To find the biaxial strain in the plane normal to [001] that gives CdS (zinc blende) a volume per atom of 26.16 Å³ (within 0.03 Å³), we ran a series of PBE calculations in the unnamed code. For this question, the choice is limited to -3, -2, -0.5, 0 and +1 %, since those are the only settings at which runs are possible.

The first run, at -2 %, gives 25.68 Å³. The current value is too low, and stretching a crystal usually gives it more volume. This points to -0.5 % as the next setting. The run gives 25.94 Å³. From a linear estimate through the last two points, the target should be reached at roughly +0.77 %. Running at the nearest setting, +1 %, gives 26.17 Å³. This falls inside the tolerance, so no further runs are needed. In total the search took three runs.

The following table gives each run in turn, in the same order as they were made.

```
strain (%)  volume per atom (Å³)
-2                         25.68
-0.5                       25.94
1                          26.17
```